The question was at which strain along [11-20] under uniaxial stress In6WO12 (R-3) would have a volume per atom of 12.338 Å³, to within 0.006 Å³. Calculations with PBEsol in Quantum ESPRESSO were used to answer it. Calculations could be done only for the settings -1, 0, +1 and +2 %, and no values between or beyond these were available.

The first setting tried was 0 %, and the result was 12.257 Å³. At this point the value was too low. From physics, stretching a crystal usually gives it more volume. Following this, +1 % was run next and gave 12.295 Å³. The last two runs, joined by a straight line, pointed to about +2.1 %. Since the nearest available setting was +2 %, the run was made there. It gave 12.336 Å³. This was within the tolerance of the target, so the search ended.